**The search for a specified maximum atomic spin moment among crystals of two elements**

We look among 10 crystals of two elements for one with a maximum atomic spin moment of 4.3 μB, within 0.2 μB. The candidates are calculated one after the other with LAK, using VASP.

The table below lists the volume per atom of each candidate, taken from earlier calculations.

| candidate | structure | volume per atom (Å³) |
|---|---|---|
| FeO | rock salt | 9.98 |
| GaNi3 | Cu3Au type | 11.67 |
| SmO | rock salt | 16.75 |
| NiO | rock salt | 9.52 |
| CrTe | NiAs type | 24.95 |
| FePt3 | Cu3Au type | 15.34 |
| MgMn | CsCl type | 18.20 |
| GdN | rock salt | 15.85 |
| FePd3 | Cu3Au type | 15.48 |
| VAu | P4/nmm | 16.36 |

The choice is guided by earlier results for crystals of two elements, in which those with a larger volume per atom mostly have a larger maximum atomic spin moment as well.

First, GaNi3 is calculated, giving 0.4 μB. The result is below the target. We therefore move to a larger volume per atom and take MgMn (18.20 Å³), which gives 4.2 μB. Since this agrees with 4.3 μB, the crystal sought has been found, after two runs.